Which pressure gives C4S3Cl4 (P-1) a minimum direct gap of 1.79 eV, within 0.01 eV? Runs with r2SCAN+D3(BJ) in the unnamed plane-wave code settle it. Runs are possible only at the following settings: 0, 1.5, 3 and 4.5 GPa.

Starting at 0 GPa gives 2.08 eV. Starting at the extreme setting left a value that is too high. Every remaining setting lies on one side. The next run uses 3 GPa and gives 1.86 eV. By a straight line through the last two points, the target lies at about 4.0 GPa. 4.5 GPa is the nearest setting and gives 1.79 eV. This is within the tolerance of the target, so the search ends.

All runs described above are collected here in the order of execution.

```
pressure (GPa)  minimum direct gap (eV)
0                                  2.08
3                                  1.86
4.5                                1.79
```